At which biaxial strain in the (110) plane does Cd2TeS (P-4m2) have a mean nearest-neighbour distance of 2.677 Å? A deviation of up to 0.001 Å is accepted. The search uses PET-OMat-S calculations run in UPET 0.3.1. The set of accessible settings is limited to 0, +0.5, +1 and +1.5 %.

The first setting is +0.5 %. It yields 2.674 Å. The last result was too low. It follows from physics that stretching a crystal usually moves its atoms apart. The search accordingly proceeds to +1 %. The run gives 2.677 Å. This lies within the tolerance. The search ends after two runs.